Which of 12 films that contain oxygen has an ionisation energy of 5.7 eV, within 0.1 eV? The ionisation energy is calculated with PBEsol in GPAW 26.7.0, one candidate at a time. The mean nearest-neighbour distance of each candidate, known from earlier calculations, is listed below.

```
candidate        crystal structure                    film  mean nearest-neighbour distance (Å)
SiGeN2O(010)                    Cc                   8.5 Å                                1.695
Ge2SnO6(001)                  C2/c                   5.3 Å                                1.799
ZrO2(100)                 P4_2/nmc                   5.4 Å                                2.056
SiGeO4(001)                 P2_1/c                   9.4 Å                                1.739
SiO2(100)                   Pna2_1                   5.1 Å                                1.631
Al2CO(11-20)                 P-6m2                   6.9 Å                                1.931
TaVO5(010)                  P2_1/m                   5.6 Å                                1.770
AlIn2Cu3O6(100)                  –  14 Å, O at the surface                                1.878
ZrHfO4(001)                 P2_1/c                   5.4 Å                                1.960
HfSO(001)                    P2_13                   5.7 Å                                2.104
YOF(0001)                     R-3m                   6.3 Å                                2.267
ScTaO4(100)                  I-4m2                   5.9 Å                                1.930
```

For films that contain oxygen, earlier results indicate that the ionisation energy is mostly lower where the mean nearest-neighbour distance is larger. The choice of candidates follows this. We start with Ge2SnO6(001), which gives 6.9 eV. This is too high, so a crystal with a larger mean nearest-neighbour distance is next: ZrO2(100), with a mean nearest-neighbour distance of 2.056 Å. It gives 4.7 eV. A linear estimate from the last two results places the target near a mean nearest-neighbour distance of 1.939 Å. The closest remaining candidate is Al2CO(11-20), at 1.931 Å, with 5.3 eV. A straight line through the last two results puts the target at a mean nearest-neighbour distance of about 1.848 Å. Of the remaining candidates, AlIn2Cu3O6(100) comes nearest (1.878 Å) and gives 5.7 eV. This crystal satisfies the tolerance and is the one looked for, and the search concludes after four runs.